Calculations with LDA in SIESTA 5.4.2 were used to find the pressure at which TaRu2W (Pmmm) has a volume per atom of 14.16 Å³, within 0.04 Å³. Runs can be performed at 0, 5, 10, 15 and 20 GPa, and at no other setting.

At 0 GPa, the first calculation gave 14.78 Å³. So far the result is too high. It is known that pressure lowers the volume per atom. The search therefore moves to 10 GPa. There the value is 14.35 Å³. A straight line through the last two runs reaches the target at about 14.4 GPa. The nearest available setting is 15 GPa, which gave 14.15 Å³. This lies within the tolerance of the target value. No further runs are needed.